The volume per atom of NbNO (P2_1/c) as a function of biaxial strain in the (001) plane

Target: a volume per atom of 10.9 Å³ for NbNO (P2_1/c), within 0.1 Å³. Setting: biaxial strain in the (001) plane. Method: PBEsol in VASP. Calculations are available only at -1.5, 0, +1.5 and +3 %.

We start at 0 %. This gives 10.5 Å³.
Because stretching a crystal usually gives it more volume, a result that is too low points to +1.5 %. That setting gives 10.7 Å³.
The last two runs suggest, by a straight line, about +3.0 %. The closest setting we can use is +3 %. It yields 10.9 Å³.
This is within the tolerance of the target, so the search stops.

The table below lists all runs in the order in which they were made.

| strain (%) | volume per atom (Å³) |
|---|---|
| 0 | 10.5 |
| 1.5 | 10.7 |
| 3 | 10.9 |